Search among films that contain tantalum for a target density of states near the Fermi level

This search runs through 12 films that contain tantalum one at a time, calculating the density of states near the Fermi level with PBE in GPAW, until one gives 0.298 states/eV per atom within 0.030 states/eV per atom.

Earlier calculations give the mean nearest-neighbour distance of each candidate:

```json
[
  {"candidate": "TiTaSi2(11-20)", "crystal structure": "R-3m", "film": "5.4 Å", "mean nearest-neighbour distance (Å)": 2.505},
  {"candidate": "Ta2Al3Pd3(100)", "crystal structure": "–", "film": "8 Å, Pd at the surface", "mean nearest-neighbour distance (Å)": 2.653},
  {"candidate": "Ta2Nb3B5(001)", "crystal structure": "–", "film": "8 Å, Ta at the surface", "mean nearest-neighbour distance (Å)": 2.075},
  {"candidate": "TaCu(11-20)", "crystal structure": "WC type", "film": "9.8 Å", "mean nearest-neighbour distance (Å)": 2.604},
  {"candidate": "TaAlNiRu(110)", "crystal structure": "P4mm", "film": "10.7 Å", "mean nearest-neighbour distance (Å)": 2.553},
  {"candidate": "Ta3Nb2W5(010)", "crystal structure": "–", "film": "12 Å, Nb at the surface", "mean nearest-neighbour distance (Å)": 2.758},
  {"candidate": "Ta2V3Si(10-10)", "crystal structure": "P6_3/mmc", "film": "12.8 Å", "mean nearest-neighbour distance (Å)": 2.555},
  {"candidate": "TaIrSi(010)", "crystal structure": "Pnma", "film": "5.7 Å", "mean nearest-neighbour distance (Å)": 2.453},
  {"candidate": "ScTaC2(11-20)", "crystal structure": "R-3m", "film": "4.8 Å", "mean nearest-neighbour distance (Å)": 2.171},
  {"candidate": "TiTa(110)", "crystal structure": "–", "film": "9 Å, Ti at the surface", "mean nearest-neighbour distance (Å)": 2.737},
  {"candidate": "TaNbC2(11-20)", "crystal structure": "P-6m2", "film": "6.1 Å", "mean nearest-neighbour distance (Å)": 2.112},
  {"candidate": "TiTaSi4(010)", "crystal structure": "P2_1/m", "film": "3.6 Å", "mean nearest-neighbour distance (Å)": 2.464}
]
```

The search is guided by earlier results for films that contain tantalum, in which a larger mean nearest-neighbour distance mostly came with a higher density of states near the Fermi level.

1. The first candidate is TiTaSi2(11-20). Its density of states near the Fermi level comes out as 0.924 states/eV per atom.
2. Too high. A crystal with a smaller mean nearest-neighbour distance is chosen, TaNbC2(11-20) (2.112 Å), and gives 0.450 states/eV per atom.
3. The value is too high. The candidate Ta2Nb3B5(001) has a smaller mean nearest-neighbour distance, 2.075 Å, and its result is 0.281 states/eV per atom.

This crystal is the one sought, and the search stops after three runs.